Finding the pressure that gives ZnTe (P6_3mc) the minimum direct gap I want

The question is at which pressure the minimum direct gap of ZnTe (P6_3mc) reaches 2.302 eV, within 0.020 eV, and RS-DDH calculations in VASP 6.6.1 are used to find it. These calculations start from structures that had already been relaxed with HSE06. The calculations can only be done at 0, 1, 2 and 4 GPa, not at values in between.

At 4 GPa, the first result is 2.469 eV. The first run used the setting at the very end of the range, and its result was too high, so the search continued with the settings on the only side left, beginning with 2 GPa. It gave 2.293 eV. The result is within the tolerance, which ends the search after two runs. If the value is to be 2.302 eV exactly, interpolation between the runs gives about 2.10 GPa.